This entry seeks the biaxial strain in the (001) plane at which ZrN (rock salt) has a phonon-limited resistivity at 300 K of 10.19 μΩ cm. A deviation of 0.07 μΩ cm is accepted. The runs use PBEsol in the unnamed plane-wave code. Only the settings -2.25, -1.5, -0.75 and 0 % are available for runs.

Run one is at 0 %. It gives 11.25 μΩ cm. The opening run used the extreme setting at one end. Its value lay above the target. The remaining candidates all lie on one side of it. Of these, -0.75 % comes next. It yields 10.71 μΩ cm. A linear estimate from the last two runs puts the target near -1.47 %. The run is made at -1.5 %, the closest setting. The result is 10.22 μΩ cm. The tolerance is met. The search is complete after three runs.